### Pressure as a control on the volume per atom of Na (bcc)

We sought the pressure at which the volume per atom of Na (bcc) reached 27.42 Å³ to within 0.70 Å³, using WC calculations in SIESTA. Only the settings 0, 2, 4 and 8 GPa were accessible to the calculations.

A first run at 0 GPa gave 36.43 Å³. The result so far was too high. It is known that pressure lowers the volume per atom, so 4 GPa was chosen next and gave 27.32 Å³. It was within the tolerance, so the search stopped there.